# Candidate selection for a required density of states near the Fermi level among crystals that contain tantalum

Which of 15 crystals that contain tantalum has a density of states near the Fermi level of 0.104 states/eV per atom, within 0.020 states/eV per atom? Candidates are calculated one by one, using PBEsol in VASP 6.6.1.

Earlier calculations give the following values of mean nearest-neighbour distance for the candidates.

```
candidate   structure  mean nearest-neighbour distance (Å)
TaNb3As2P2         C2                               2.5403
Ti2TaW3          P3m1                               2.7205
HfTaSi2        P2_1/m                               2.5267
Ta6CN2           P312                               2.1511
TaMoC2          P-6m2                               2.2005
TiTaSi           Ima2                               2.5665
YTaB4            Pmmm                               2.0289
TaNbGe           P3m1                               2.6223
ScTaAlGa         Pmm2                               2.8010
Ta2Nb3C5         R-3m                               2.2179
TaP           WC type                               2.5193
TaC         NiAs type                               2.2639
TaW2Mo           P2/m                               2.7390
Ta2MoN3           P-6                               2.0618
TiTaW5Mo          R3m                               2.7083
```

Earlier results for crystals that contain tantalum show that those with a larger mean nearest-neighbour distance mostly have a higher density of states near the Fermi level. This guides the choice of candidates.

Starting with Ta2MoN3, the density of states near the Fermi level comes out at 0.419 states/eV per atom. Being too high, this points towards a smaller mean nearest-neighbour distance. The candidate YTaB4, with a mean nearest-neighbour distance of 2.0289 Å, gives 0.117 states/eV per atom. That matches the target of 0.104 states/eV per atom, so this is the crystal being looked for.